# Finding the pressure that gives ScAuSn2O6 (Pmm2) a chosen lattice parameter b

For ScAuSn2O6 (Pmm2) we are looking for the pressure that gives a lattice parameter b of 8.3521 Å, with a tolerance of 0.0200 Å. The calculations use PET-MAD-S 1.6 in UPET. Keep in mind that runs are possible only at 0, 2.5, 5, 7.5 and 10 GPa, and at no other setting.

At 0 GPa, our first calculation comes out at 8.4649 Å. Here the physics tells us where to go: pressure usually shortens the lattice parameters. Our value is too high, so we step to 5 GPa and get 8.1002 Å. From the last two runs, a linear estimate says about 1.5 GPa. We go to 2.5 GPa, as close as we can get, and the result is 8.3434 Å. So 2.5 GPa does it, with 8.3434 Å. We got there in three runs.

Laid out in order, the runs look like this.

```
pressure (GPa)	b (Å)
0	8.4649
5	8.1002
2.5	8.3434
```